We search 11 crystals of space group R3m for a basal-plane lattice thermal conductivity at 300 K of 21.72 W/(m K), within 3.00 W/(m K), using PBEsol calculations in the unnamed plane-wave code, one candidate after another.

The following table gives the mean atomic mass, which is known in advance for all candidates:

```
candidate,mean atomic mass (u)
Al2In3N5,46.8
Ga7As6P,69.2
Ga3In2N5,50.9
In7As6P,91.7
CdPb3Te2Se2,143.4
Al7As6P,47.8
SnPb3Te2Se2,144.2
AlIn3As2P2,72.9
Ga3In2Sb5,104.8
AlGa4N5,37.6
Al5Sb4As,69.7
```

Among crystals of space group R3m, earlier results show that a higher mean atomic mass mostly goes with a lower basal-plane lattice thermal conductivity at 300 K. We use this to choose the next candidate.

First, SnPb3Te2Se2 is calculated, giving 1.07 W/(m K).

Since the result is too low, we pick a crystal with a lower mean atomic mass, namely CdPb3Te2Se2 (143.4 u), and get 0.79 W/(m K).

Against the rule of thumb, CdPb3Te2Se2 takes the result further from the target. Clearly mean atomic mass is not the only factor, and the search continues. With the value below the target, Ga3In2Sb5 is chosen for its lower mean atomic mass of 104.8 u. It yields 9.73 W/(m K).

Next, a linear estimate from the last two results gives a mean atomic mass of about 53.0 u, so Ga3In2N5 (50.9 u) is calculated. It gives 65.04 W/(m K).

The last two results, joined by a straight line, point to a mean atomic mass of about 93.1 u. Of those left, In7As6P with 91.7 u is nearest. It yields 18.92 W/(m K).

Since the result lies within the tolerance, the search is over and this crystal is the one sought.